### The share of Ge replaced by C at which SiGe (zinc blende) reaches a desired lattice parameter a

To find where the lattice parameter a of SiGe (zinc blende) comes to 4.71 Å, within 0.06 Å, we vary the share of Ge replaced by C and calculate each setting with PBE in Quantum ESPRESSO. We can compute the crystal only at 0, 25, 75 and 100 %.

Starting at 100 %, we get 4.38 Å.

No setting lies past the first one, and that first run gives a value that is too low. The search therefore turns to the remaining side and tries 75 %, which produces 4.68 Å. The value falls inside the tolerance around the target, which ends the search after two runs.